Among 9 crystals of space group P3m1, one with a density of states near the Fermi level within 0.010 states/eV per atom of 0.243 states/eV per atom is sought. Calculations with LDA in Elk 10.4.9 are run for one candidate at a time. These calculations start from structures that had already been relaxed with rev-vdW-DF2. Below, each candidate is shown with its mean atomic mass, which is available in advance.

```
candidate   mean atomic mass (u)
GeSn4C3                    72.94
PtTeSe                    133.88
TaMoTeSe3                 106.90
Ti2SeS3                    45.15
MoSnTe4                   120.84
VPtSnSe6                   93.17
TiWSe2S2                   75.63
GaGe2SbTe5                108.30
NbWSe2S2                   83.13
```

For crystals of space group P3m1, earlier results suggest that the density of states near the Fermi level is mostly higher where the mean atomic mass is higher. Candidates are chosen with this in mind.

1. Starting with VPtSnSe6, the calculation gives 0.376 states/eV per atom.
2. With the result too high, GeSn4C3 follows, having a lower mean atomic mass of 72.94 u. It gives 0.239 states/eV per atom.

That makes it the crystal sought, and the search stops after two runs.